We ask what pressure brings the band gap of AlGa3O6 (Cm) to 2.887 eV, allowing a deviation of 0.020 eV. The answer is sought through calculations with PBEsol in VASP. The search is confined to the settings 0, 3, 6, 9 and 12 GPa, since these are the only ones at which a run can be made.

The first run, at 0 GPa, gives 2.635 eV. The search began at an end of the available settings, where the result proved too low. With every remaining option on the opposite side, the natural next step was 6 GPa, and it produced 2.880 eV. This meets the target 2.887 eV within the tolerance, which concludes the search after two runs.